Finding the strain along [100] under uniaxial stress that gives Ba3Ti3O8 (C2/m) a chosen density

At what strain along [100] under uniaxial stress does the density of Ba3Ti3O8 (C2/m) come to 5.60 g/cm³, give or take 0.01 g/cm³? This search answers the question with PBE calculations run in VASP 6.6.1. Runs are available at -2, -1, 0, +1 and +2 % and at no other settings.

The first run, at 0 %, gives 5.64 g/cm³. The value obtained so far is too high. Since stretching a crystal usually lowers its density, the next run uses +1 %, which gives 5.60 g/cm³. The result is close enough to the target of 5.60 g/cm³, and no further runs are needed.